We determine the biaxial strain in the (0001) plane at which the density of BaTiO3 (R3m) reaches 5.89 g/cm³ within 0.02 g/cm³, using WC calculations in GPAW. Within this study, simulations are restricted to 0, +1.5, +3 and +4.5 %.

The first run, at +3 %, gives 5.75 g/cm³. Because stretching a crystal usually lowers its density, a result that is too low points to +1.5 % as the next setting. This run gives 5.90 g/cm³. The result agrees with the target of 5.89 g/cm³ within the tolerance, and the search is complete.